**Finding the pressure that gives CaSe (rock salt) its desired volume per atom**

At which pressure does the volume per atom of CaSe (rock salt) reach 23.7 Å³, within 0.1 Å³? Calculations with PBEsol in VASP 6.6.1 are used to answer this question. Within this study, a crystal can be computed at 0, 2, 4 and 6 GPa only.

The search begins at 0 GPa, where the result is 25.4 Å³. It is well established that pressure lowers the volume per atom. As the current result was too high, the setting 2 GPa was the sensible next choice, and it returned 24.5 Å³. A straight line through the last two runs reaches the target at about 3.8 GPa. The nearest available setting is 4 GPa, which gives 23.7 Å³. With this result inside the tolerance, the search is complete after three runs.